Which of 11 crystals that contain zirconium has a density of 6.7 g/cm³, within 0.1 g/cm³? We calculate the density candidate by candidate with r2SCAN in VASP 6.6.1. For each candidate we already know the mean atomic mass, given below:

| candidate | structure | mean atomic mass (u) |
|---|---|---|
| ZrHfAl6 | Cmcm | 54.0 |
| ZrTa5CN5 | P3m1 | 89.8 |
| Zr2NiPtSi4 | Pm | 68.6 |
| Y2Sc2ZrHfO10 | Cm | 43.6 |
| CaZrPI | R3m | 72.3 |
| Zr2TiVSi4 | Pmm2 | 49.2 |
| Li2ZrSO6 | R3 | 23.3 |
| Zr2PdWSi4 | Pm | 73.1 |
| ZrTi3Si4 | Pmmm | 43.4 |
| Ba4ZrHfTi2O12 | I4/mmm | 55.3 |
| ZrMoO5 | I4mm | 38.2 |

Earlier results for crystals that contain zirconium show that those with a higher mean atomic mass mostly have a higher density. This guides the choice of the next candidate. The first candidate is ZrTi3Si4, and its density comes out as 4.7 g/cm³. This is too low, so we take a crystal with a higher mean atomic mass next: Ba4ZrHfTi2O12, whose mean atomic mass is 55.3 u. It gives 6.7 g/cm³. This crystal is the one the search looks for, and the search ends after two runs.